Using UPET with PET-OMAD-S, we calculate the transverse speed of sound of 14 crystals that contain titanium one at a time, until one reaches 3.45 km/s within 0.10 km/s.

For guidance, the known mean atomic mass of every candidate is listed here.

| candidate | structure | mean atomic mass (u) |
|---|---|---|
| TiPtSi | Pnma | 90.3 |
| TiInCu2 | Heusler | 72.4 |
| TiNbAlC | P3m1 | 44.9 |
| HfTi2CN2 | P3m1 | 52.4 |
| TiTa2B6 | R-3m | 52.7 |
| TiSiO4 | F-43m | 23.3 |
| NaTiS2 | R-3m | 33.7 |
| Ti4CN3 | P4/mmm | 30.7 |
| Ti2VCN2 | P-3m1 | 31.1 |
| TiNbSi2 | Cmmm | 49.2 |
| Ti3VCN | Imm2 | 36.8 |
| LiTiAg2 | Heusler | 67.6 |
| Ti4V3N7 | C2/m | 31.6 |
| Ti2Ru3MoSi3 | Amm2 | 64.3 |

For crystals that contain titanium, earlier results mostly pair a higher mean atomic mass with a lower transverse speed of sound. Candidates are picked with this in mind.

For Ti3VCN, the first candidate, the result is 4.50 km/s.

Above target, so we choose a higher mean atomic mass. TiTa2B6 (52.7 u) gives 4.64 km/s.

The result of TiTa2B6 moved away from the target, against the rule of thumb, so mean atomic mass is not all that counts. The search continues. With the result too high, we turn to TiInCu2, which has a higher mean atomic mass (72.4 u). Result: 2.31 km/s.

The linear estimate from the last two results is a mean atomic mass of about 62.8 u. Ti2Ru3MoSi3, with 64.3 u, is nearest among those left and gives 3.45 km/s.

That matches the target of 3.45 km/s, and the search among crystals stops here.